Which of 11 crystals that contain lead has an effective electron mass of 0.276 mₑ, within 0.020 mₑ? We calculate the effective electron mass one candidate at a time with PBEsol in the unnamed plane-wave code.

The following table collects the band gap of the candidates from earlier calculations.

| candidate | band gap (eV) |
|---|---|
| SiGeSnPbO8 (Imm2) | 0.485 |
| Ti2SiPbO8 (P3m1) | 1.628 |
| ZnPbF4 (Cmc2_1) | 4.421 |
| BaHf2PbO6 (I4mm) | 3.412 |
| Zn2Pb2TeSe2S (P3m1) | 0.537 |
| Hg3PbS4 (P-43m) | 0.594 |
| Cs2Pb2Br3Cl3 (Pmmm) | 1.507 |
| Hf2Pb3S7 (I4/mmm) | 0.511 |
| RbPbI2Br (P4/mmm) | 1.181 |
| HfTi2Pb3O9 (P4/mmm) | 1.602 |
| SiPbO4 (I-4) | 1.872 |

Among crystals that contain lead, a larger band gap mostly goes with a larger effective electron mass, according to earlier results. The search uses this to pick candidates.

For HfTi2Pb3O9, the first candidate, we get 0.711 mₑ.

We are above the target and move to a smaller band gap: SiGeSnPbO8, at 0.485 eV, yields 0.166 mₑ.

A linear estimate from the last two results suggests a band gap of roughly 0.710 eV. The closest remaining candidate is Hg3PbS4, with 0.594 eV, whose calculation yielded 0.523 mₑ.

To bring the value down, we take Hf2Pb3S7, a crystal with a smaller band gap of 0.511 eV. The result is 0.266 mₑ.

With this result the crystal matches 0.276 mₑ, and the search stops after four runs.